Task: find the biaxial strain in the (110) plane at which the density of TaN (I4_1md) reached 14.93 g/cm³, within 0.02 g/cm³. Calculations were run with PET-OMat-S in UPET 0.3.1. The runs were limited to -1.5, -1, -0.5 and 0 %. No other settings were possible.

First run at 0 %: 14.77 g/cm³.

Since the value was too low and stretching a crystal usually lowers its density, the setting was moved to -1 %. That run gave 14.97 g/cm³.

The results at -1 % and 0 % lay on either side of the target. A run at -0.5 %, between the two, gave 14.87 g/cm³.

Between the neighbouring settings -1 % and -0.5 % the result crossed the target, 14.93 g/cm³, but neither run landed within the tolerance. Best result: -1 %, giving 14.97 g/cm³. A straight-line estimate placed the target near -0.80 %.